The density of BAs (zinc blende) as a function of biaxial strain in the (001) plane, with a search for a target value

Using PBE in Quantum ESPRESSO 7.5, I searched for the biaxial strain in the (001) plane that gives BAs (zinc blende) a density of 5.277 g/cm³, within 0.010 g/cm³. The available settings are -2.4, -1.6, -0.8 and 0 %, and I have no runs between them.

I start at 0 %, which gives 5.087 g/cm³.

So far the result is too low, and stretching a crystal usually lowers its density. I therefore tried −0.8 % next and got 5.149 g/cm³.

Drawing a straight line through the last two results, I expect the target at about −2.45 %. At −2.4 %, the nearest setting, I get 5.279 g/cm³.

This falls within the tolerance, so I ended the search.